The task is to find the biaxial strain in the (001) plane that brings the density of SiSe2 (Ibam) to 3.778 g/cm³, within 0.010 g/cm³. Each run uses rev-vdW-DF2 in VASP. Only the settings -1.5, -0.75, 0, +0.75 and +1.5 % are available for this search.

The search begins at 0 %, which yields 3.723 g/cm³.

The value so far is too low. Since stretching a crystal usually lowers its density, the search moves to -1.5 %, which gives 3.840 g/cm³.

A linear estimate from the last two runs puts the target near -0.71 %. The run at -0.75 %, the closest setting available, gives 3.784 g/cm³.

The value falls within the tolerance of the target, which ends the search.

All runs appear below in the sequence in which they were carried out.

```json
[
  {"strain (%)": 0, "density (g/cm³)": 3.723},
  {"strain (%)": -1.5, "density (g/cm³)": 3.840},
  {"strain (%)": -0.75, "density (g/cm³)": 3.784}
]
```